# Finding the share of Ti replaced by Hf that gives Ti3Co3SiGe2 (P-6) a chosen volume per atom

The aim is to find the share of Ti replaced by Hf giving Ti3Co3SiGe2 (P-6) a volume per atom of 14.5 Å³, accurate to 0.1 Å³. Each run is a MACE-MPA-0 calculation in MACE. The runs are restricted to 0, 33.3, 66.7 and 100 %. No other settings can be used.

Starting at 33.3 %, the result is 14.0 Å³. This is below the target. With only one point, the direction is not yet clear, so we try 100 % next, which gives 15.0 Å³.

A linear estimate from the last two runs gives about 67 %. The nearest setting we can use is 66.7 %, and it yields 14.5 Å³. The result lies within the tolerance, which ends the search after three runs.